We determine, through calculations with SevenNet-0 in SevenNet, the biaxial strain in the (010) plane at which the mean nearest-neighbour distance of Ba2LaNbO6 (C2/m) equals 2.1963 Å within 0.0020 Å. Because the runs could be performed only at -2.4, -1.6, -0.8 and 0 %, the search for the wanted value is restricted to these settings.

At 0 %, the initial run gives 2.2127 Å. The value so far was too high. Because stretching a crystal usually moves its atoms apart, the next run used -1.6 %, which gave 2.1922 Å. Because the target lies between the results for -1.6 % and 0 %, we place the next run at -0.8 %, which gives 2.2031 Å. No setting reached the target. The neighbouring settings -1.6 % and -0.8 % bracket 2.1963 Å, but neither result falls within the tolerance. The closer of the two is -1.6 %, at 2.1922 Å, and a straight line between the two results reaches the target at about -1.30 %.

Taken together, the runs form the sequence shown in the table below, from first to last.

| strain (%) | mean nearest-neighbour distance (Å) |
|---|---|
| 0 | 2.2127 |
| -1.6 | 2.1922 |
| -0.8 | 2.2031 |